Finding a crystal with a required bulk modulus among crystals of space group C2/m

Here we search 13 crystals of space group C2/m for one with a bulk modulus of 53.80 GPa, accepting a deviation of 6.00 GPa. The calculations, made one candidate at a time, use SevenNet-0+D3(BJ) in SevenNet. The following table gives the mean nearest-neighbour distance for every candidate. These values were obtained in earlier calculations.

```
candidate  mean nearest-neighbour distance (Å)
LiLa4GaO8                                 2.13
Na2CeYSe4                                 2.90
LuGaO3                                    1.92
TaGaO4                                    1.90
LuAl2GaO6                                 1.85
ZnSnO3                                    1.99
BaZr2O5                                   2.12
AlGaCu2O4                                 1.89
HfNbO4                                    1.98
CaCdCl4                                   2.68
Sr2ScTaO6                                 2.11
PtSnSe2S2                                 2.48
ScAlO3                                    1.83
```

Among crystals of space group C2/m, a larger mean nearest-neighbour distance has mostly gone together with a lower bulk modulus in earlier results. This helps us decide which candidate to try next.

A first calculation is made for Sr2ScTaO6. The result is 151.84 GPa. The result lies above the target. We therefore turn to CaCdCl4, which has a larger mean nearest-neighbour distance of 2.68 Å, and obtain 21.08 GPa. If we draw a straight line through the last two results, we expect the target near a mean nearest-neighbour distance of 2.54 Å. The closest remaining crystal is PtSnSe2S2 (2.48 Å), which yields 34.59 GPa. Assuming a straight line through the two most recent points, the target should correspond to a mean nearest-neighbour distance of about 2.20 Å. We therefore calculate LiLa4GaO8, whose mean nearest-neighbour distance of 2.13 Å is closest, and obtain 111.12 GPa. After four runs, the search can be brought to a close. The results so far, read together with the guiding rule, place the mean nearest-neighbour distance of the wanted crystal between 2.13 Å and 2.48 Å. None of the candidates not yet tried lies in this interval. The nearest value obtained was that of PtSnSe2S2, at 34.59 GPa.